## Which of the crystals of space group R3m that contain arsenic has the elastic constant C11 we need

The question was which of 10 crystals of space group R3m that contain arsenic has an elastic constant C11 of 131 GPa, to within 3 GPa. I calculated the elastic constant C11 for one candidate at a time with PET-MAD-S 1.6+D3(BJ) in UPET.

The table below gives the mean nearest-neighbour distance for each candidate, taken from earlier calculations.

```
candidate    mean nearest-neighbour distance (Å)
Sn2AsP                                    2.5749
SnPbAsP                                   2.5856
In5As3P2                                  2.5772
Al3GaSbAs3                                2.4695
Ga6InAs7                                  2.4508
Al8As5P3                                  2.3999
Al3Ga2As5                                 2.4433
Al3Ga4As7                                 2.4428
Ga5AsP4                                   2.3538
Al2Ga2InAs5                               2.4568
```

I chose candidates with one trend in mind: in earlier results for crystals of space group R3m that contain arsenic, those with a larger mean nearest-neighbour distance tend to have a lower elastic constant C11.

I started with In5As3P2, which came out at 102 GPa.

Too low, so I moved to a crystal with a smaller mean nearest-neighbour distance, namely Al3GaSbAs3 (2.4695 Å), which gave 117 GPa.

Drawing a straight line through the two latest results gives about 2.3690 Å for the mean nearest-neighbour distance. Ga5AsP4, at 2.3538 Å, is the nearest of the remaining crystals, and its result was 151 GPa.

A straight line through the last two results puts the target at a mean nearest-neighbour distance of about 2.4219 Å. Of those left, Al3Ga4As7 comes nearest with 2.4428 Å, and it gave 130 GPa.

So this is the crystal in question, and the search ended after four runs.